We have 10 crystals with the fluorite structure. We want one with a volume per atom of 22.41 Å³, give or take 0.50 Å³. Each candidate is calculated in turn with r2SCAN+rVV10 in the unnamed plane-wave code. Each candidate's mean atomic mass is known in advance, as follows:

| candidate | mean atomic mass (u) |
|---|---|
| CaF2 | 26 |
| ZrAg2 | 102 |
| LuH2 | 59 |
| CdF2 | 50 |
| HfO2 | 70 |
| WS2 | 83 |
| MoS2 | 53 |
| PbF2 | 82 |
| PbSe2 | 122 |
| OF2 | 18 |

We know something from earlier results. In crystals with the fluorite structure, the volume per atom is mostly larger when the mean atomic mass is higher. The search uses this. Starting with MoS2, we obtain 16.67 Å³. The last result is too low. So the next candidate has a higher mean atomic mass: WS2, at 83 u. It gives 16.64 Å³. WS2 did not behave as the rule of thumb predicts. Its result is further from the target. The mean atomic mass is only part of the picture. We are below the target. We pick a crystal with a higher mean atomic mass. That is PbSe2, with 122 u, and it gives 28.91 Å³. The linear estimate from the last two results is a mean atomic mass of about 101 u. Among the remaining candidates, ZrAg2 is nearest, with 102 u. The result is 22.49 Å³. This crystal is the one sought. The search took four runs.